Find one of 10 crystals that contain niobium whose maximum zone-centre phonon frequency without LO shift is 615.6 cm⁻¹, within 20.0 cm⁻¹. You compute the candidates one after another using PET-OMAD-S in UPET. Earlier calculations give the mean nearest-neighbour distance for every candidate. We collect these values in the following table.

| candidate | mean nearest-neighbour distance (Å) |
|---|---|
| NbMo (R-3m) | 2.71 |
| NbN (wurtzite) | 1.97 |
| NbP2 (C2/m) | 2.45 |
| NbSi3C4 (P3m1) | 1.93 |
| Nb2SiAs (P6_3/mmc) | 2.54 |
| NbW2Mo (Imm2) | 2.73 |
| NbReSi4 (C2/m) | 2.62 |
| NbPt (CsCl type) | 2.78 |
| TaNbP2 (Pm) | 2.42 |
| NbVMo2 (F-43m) | 2.70 |

We pick candidates with a simple rule that holds for crystals that contain niobium: a larger mean nearest-neighbour distance usually comes with a lower maximum zone-centre phonon frequency without LO shift. For NbW2Mo, the first candidate, you obtain 254.0 cm⁻¹. The result lies below the target. You move to a smaller mean nearest-neighbour distance and pick TaNbP2 (2.42 Å), which yields 422.9 cm⁻¹. A straight line through the last two results puts the target at a mean nearest-neighbour distance of about 2.07 Å. Of the candidates left, NbN comes nearest with 1.97 Å, and it gives 575.4 cm⁻¹. Too low, so you choose NbSi3C4, whose mean nearest-neighbour distance is smaller at 1.93 Å. The calculation gives 865.9 cm⁻¹. None of the untried candidates has a mean nearest-neighbour distance between 1.93 Å and 1.97 Å, the range that the results and the search rule point to. The search therefore ends without a match after four runs. The closest value comes from NbN: 575.4 cm⁻¹.